We have 11 crystals of three elements, and we want to find one with a minimum direct gap of 2.7 eV, within 0.1 eV. The minimum direct gap is calculated with LAK in VASP 6.6.1, one candidate at a time. Before these calculations, the crystal structures had been relaxed with PBEsol.

To guide the search, we can use the mean atomic mass, which is known for all candidates. Here it is:

```json
[
  {"candidate": "Al3As2P", "structure": "P6_3mc", "mean atomic mass (u)": 43.6},
  {"candidate": "Al2GaSb3", "structure": "Imm2", "mean atomic mass (u)": 81.5},
  {"candidate": "GaInAs2", "structure": "R3m", "mean atomic mass (u)": 83.6},
  {"candidate": "ScNbO4", "structure": "P-4m2", "mean atomic mass (u)": 33.6},
  {"candidate": "WSnO5", "structure": "Amm2", "mean atomic mass (u)": 54.6},
  {"candidate": "Rb2PbO3", "structure": "Cmcm", "mean atomic mass (u)": 71.0},
  {"candidate": "Sc3InN4", "structure": "P4/mmm", "mean atomic mass (u)": 38.2},
  {"candidate": "Ag3PS4", "structure": "Pmn2_1", "mean atomic mass (u)": 60.4},
  {"candidate": "ZrHfSe4", "structure": "I-4m2", "mean atomic mass (u)": 97.6},
  {"candidate": "VInC2", "structure": "R3m", "mean atomic mass (u)": 47.4},
  {"candidate": "ZrTiSe4", "structure": "P-4m2", "mean atomic mass (u)": 75.8}
]
```

Let us use what is already known about crystals of three elements. For these crystals, earlier results show that a higher mean atomic mass mostly comes with a smaller minimum direct gap, and this helps us decide which candidate to try. The first candidate is Rb2PbO3. Its minimum direct gap comes out as 1.8 eV. Too low. So the next pick has a lower mean atomic mass. Al3As2P, with 43.6 u, gives 2.7 eV. That is within the tolerance, which means we have found the crystal we wanted.